The work function of 9 films that contain tin is calculated one candidate after another with PBEsol in GPAW, until one is within 0.1 eV of 4.1 eV.

The following table gives the mean nearest-neighbour distance of every candidate. These values come from earlier calculations.

| candidate | crystal structure | film | mean nearest-neighbour distance (Å) |
|---|---|---|---|
| Cu3Sn(0001) | P6_3/mmc | 6.4 Å | 2.63 |
| Li2Hf3Sn5(11-20) | – | 8 Å, Li at the surface | 3.02 |
| CuAu2Sn(10-10) | – | 8 Å, Cu at the surface | 2.60 |
| Ca2GeSn(010) | – | 9 Å, Ca at the surface | 2.87 |
| Ti2HgSn(110) | Pmmm | 4.8 Å | 2.71 |
| SiGeSn2(010) | Cm | 8.3 Å | 2.61 |
| GaMo6Sn(0001) | – | 9 Å, Ga at the surface | 2.65 |
| AgAu2Sn(010) | Cmcm | 10.2 Å | 2.88 |
| SnP(100) | I4mm | 9.5 Å | 2.60 |

Earlier results for films that contain tin show that those with a larger mean nearest-neighbour distance mostly have a smaller work function. This was used to guide the choice.

1. CuAu2Sn(10-10) is calculated first. Its work function is 5.0 eV.
2. The result is too high, so a crystal with a larger mean nearest-neighbour distance is chosen next: AgAu2Sn(010), with 2.88 Å. It gives 4.6 eV.
3. The value is above the target, and Li2Hf3Sn5(11-20), with a larger mean nearest-neighbour distance of 3.02 Å, is tried next. It gives 3.5 eV.

Based on the results and the rule used to guide the search, the crystal sought should have a mean nearest-neighbour distance between 2.88 Å and 3.02 Å. None of the remaining candidates falls within these limits, so the search was stopped. The nearest value came from AgAu2Sn(010) (4.6 eV).